# Volume per atom of MgAlGaO4 (R3m) as a function of biaxial strain in the (11-20) plane

The aim is to find the biaxial strain in the (11-20) plane at which the volume per atom of MgAlGaO4 (R3m) reaches 10.16 Å³, within 0.02 Å³. This is determined from PET-MAD-S 1.6 calculations in UPET 0.3.1. No runs can be made at settings other than -1.2, 0, +1.2 and +2.4 %.

A first run at 0 % yields 10.28 Å³.

The value so far is too high. Since stretching a crystal usually gives it more volume, the next setting is -1.2 %, which gives 10.17 Å³. This meets the target within the tolerance. The search ends after two runs.